## GaCuSe2 (I-42d): setting the lattice parameter a by share of Se replaced by S

For GaCuSe2 (I-42d), the question is which share of Se replaced by S gives a lattice parameter a of 5.557 Å, to within 0.010 Å. It is answered with MS-B86bl calculations in VASP 6.6.1. The choice of setting is confined to 0, 25, 50, 75 and 100 %.

First run: 5.493 Å at 50 %. The value is too low. With only one run the direction is unknown, so a second run follows at 75 %, giving 5.421 Å.

The straight line through the two most recent runs meets the target at about 28 %. At 25 %, the nearest setting, the result is 5.561 Å. That is close enough to 5.557 Å, and the search finishes here.